Setting the lattice parameter b of ScSn2BiO6 (Imm2) by adjusting the pressure

The question here is at which pressure the lattice parameter b of ScSn2BiO6 (Imm2) reaches 8.206 Å, to within 0.006 Å. We answer it with PBE calculations in VASP. We can run calculations at 0, 2, 4 and 6 GPa and at no other settings.

The first run, at 6 GPa, gives 8.159 Å.
As pressure usually shortens the lattice parameters, and the result so far is too low, 2 GPa is tried next. It yields 8.243 Å.
The linear estimate based on the last two results is about 3.8 GPa, so the next run is at 4 GPa, the nearest available setting. It gives 8.202 Å.
This is within tolerance. The answer is 4 GPa, where the value is 8.202 Å, found after three runs.

For reference, all runs are set out here in chronological order.

| pressure (GPa) | b (Å) |
|---|---|
| 6 | 8.159 |
| 2 | 8.243 |
| 4 | 8.202 |